We sought the biaxial strain in the (001) plane at which the strain normal to the plane of B2SbAs (P-4m2) reached −0.56 % to within 0.10 %, using r2SCAN calculations in VASP. Runs were possible only at -2, -1, +1 and +2 %.

The search began at −2 %, with a result of 1.03 %. The value was too high. Since a crystal that is stretched in a plane usually gets thinner across it, the next run used +1 %, which gave −0.52 %. This met the target of −0.56 % within the tolerance after two runs in total.